The search covers 13 crystals of space group C2. Its aim is a minimum direct gap of 6.903 eV, within 0.100 eV. Each step is one calculation with mBJ in VASP. Before these calculations, all structures were relaxed with PBEsol.

The mean atomic mass of each candidate is already known. The table lists it.

```
candidate    mean atomic mass (u)
MgHgAs2O7                      44
TiGe2O6                        32
SiGeSn2O8                      39
Si3GeO8                        24
SnC2O6                         27
ZrSi3O8                        25
Hf2GeO6                        58
SiGe2SnO8                      35
ScInSi2O7                      30
Si2Ge3SnN8                     36
Mg6TeSe3S2                     48
Ti2CO6                         23
Al3InHg2Se8                    88
```

Earlier results for crystals of space group C2 show a trend. Those with a higher mean atomic mass mostly have a smaller minimum direct gap. This guides the choice of candidate. First, Si3GeO8 is calculated. It gives 7.143 eV. This is above the target. The next candidate should have a higher mean atomic mass. The choice is SnC2O6 (27 u), which gives 5.028 eV. The result falls short. Next comes ZrSi3O8, with a lower mean atomic mass of 25 u. The calculation gives 6.844 eV. The crystal matches the target within the tolerance. No further candidates are needed.